Question: at which pressure does the lattice parameter a of La3Ti2N3O4 (I-4m2) reach 3.9037 Å, within 0.0040 Å? Calculations with PBEsol in VASP answer it. The calculations can be done at 0, 4, 8 and 12 GPa and at no other setting.

Start at 12 GPa. Result: 3.8323 Å.

Because pressure usually shortens the lattice parameters and the current value is too low, the next setting to try is 4 GPa. This yields 3.8783 Å.

From the last two runs, a straight line puts the target at about -0.4 GPa. At 0 GPa the value is 3.9043 Å.

That meets the tolerance, and the search stops after three runs.

For reference, all runs are shown below in order of execution.

| pressure (GPa) | a (Å) |
|---|---|
| 12 | 3.8323 |
| 4 | 3.8783 |
| 0 | 3.9043 |